This experiment determines, with HSE06 in the unnamed code, the pressure at which CoNi2RuSi8 (R-3m) has a volume per atom within 0.040 Å³ of 13.064 Å³. The protocol allows calculations at 0, 3, 6, 9 and 12 GPa and at no intermediate or further settings.

Run 1, at 0 GPa, gives 13.155 Å³.

The current result is too high. It is known that pressure lowers the volume per atom, so the search moves to 3 GPa, where the value is 12.953 Å³. At this point the search stops without success. The results for the adjacent settings 0 GPa and 3 GPa lie on either side of the target of 13.064 Å³, but neither is within the tolerance. Setting 0 GPa is the closer, with 13.155 Å³. Drawing a straight line between the two results gives about 1.4 GPa for the target.